The search concerned 13 crystals of two elements. A mean nearest-neighbour distance of 2.03 Å, with a tolerance of 0.04 Å, was to be found, and the candidates were calculated one at a time at the PBEsol level with VASP. For all candidates, the mean atomic mass was known beforehand. The values are given below.

```
candidate    structure  mean atomic mass (u)
CoIr2        CdI2 type                147.79
Ge5C3             P3m1                 49.90
MnFe              Cmme                 55.39
W4Mo3             Fmmm                146.17
SiSb           WC type                 74.92
SiC7              P3m1                 14.02
NbO2          I4_1/amd                 41.63
LuFe2      cubic Laves                 95.55
Na3N          P6_3/mmc                 20.74
AlCo3       Cu3Au type                 50.95
ReW4              R-3m                184.31
LuAl3       Cu3Au type                 63.98
AuW          CsCl type                190.41
```

For crystals of two elements, it was found earlier that the mean nearest-neighbour distance is mostly larger where the mean atomic mass is higher. This trend is used in selecting candidates.

For CoIr2, calculated first, the result was 2.56 Å.

Since the last result was too high, a candidate with a lower mean atomic mass was taken. For SiSb (74.92 u), 3.08 Å was obtained.

The result for SiSb moved away from the target, contrary to the rule of thumb. The mean atomic mass is therefore not the only factor, and the search was continued. Since the last result was too high, a candidate with a lower mean atomic mass was taken. For SiC7 (14.02 u), 1.57 Å was obtained.

Drawing a straight line through the previous two results pointed to a mean atomic mass of about 32.57 u. Among those left, NbO2 (41.63 u) was closest. Its result was 2.00 Å.

This crystal meets the tolerance and is recorded as the result of the search, which required four runs.